We want the share of Al replaced by Ga that brings the Young's modulus of MgAl2O4 (spinel) to 216.1 GPa, allowing 2.0 GPa either way. Calculations with PBEsol in VASP 6.6.1 settle this. We can only run the calculation at 0, 25, 50, 75 and 100 %.

To begin with, we calculate at 100 % and get 203.4 GPa.

A first run at the outermost setting gave a value that was too low. The only way to go from there is toward the other end, so we tried 75 % next and got 214.7 GPa.

This is close enough to the target of 216.1 GPa, and the search ends after two runs.